Task: search 8 crystals that contain potassium for a formation energy of -1.89 eV/atom within 0.10 eV/atom, running r2SCAN in VASP for one candidate at a time.

Below, mean nearest-neighbour distance for each candidate, taken from earlier calculations.

```
candidate  structure  mean nearest-neighbour distance (Å)
KCl        rock salt                                 3.14
K2SiF6         Fm-3m                                 1.96
RbKZrF6        P-3m1                                 2.19
Rb2KScF6        I4/m                                 2.25
KTlPb2I6        C2/m                                 3.29
K2TaCl6        Fm-3m                                 2.64
KLaZr2O6       I-42m                                 2.20
K2Mg2SbAs       Imma                                 3.02
```

Guide: in earlier results for crystals that contain potassium, the formation energy is mostly higher where the mean nearest-neighbour distance is larger.

First, Rb2KScF6. Its formation energy comes out as -3.58 eV/atom. The result is below the target, so we move to a larger mean nearest-neighbour distance and take K2Mg2SbAs, at 3.02 Å. Result: -0.79 eV/atom. Linear estimate from the last two results: a mean nearest-neighbour distance of about 2.72 Å. The closest remaining candidate is K2TaCl6, at 2.64 Å. It gives -1.84 eV/atom. The search ends here: this crystal is the one sought, after three runs.